You want to know what strain along [001] under uniaxial stress brings the uniaxial stress of Ba2HfPbO6 (P4/mmm) to -6.65 GPa, give or take 0.60 GPa. I find out with PET-OMAD-S+D3(BJ) in UPET. The available runs cover -2.4, -1.2, +1.2 and +2.4 %, with nothing in between.

The first run, at +1.2 %, gives 2.79 GPa. The value so far is too high. Since more stretching needs more tensile stress, I move to -1.2 %, which gives -3.14 GPa. A straight line through the last two runs reaches the target at about -2.6 %. The nearest setting available is -2.4 %, and it gives -6.71 GPa. That result is close enough to -6.65 GPa, and the search ends after three runs.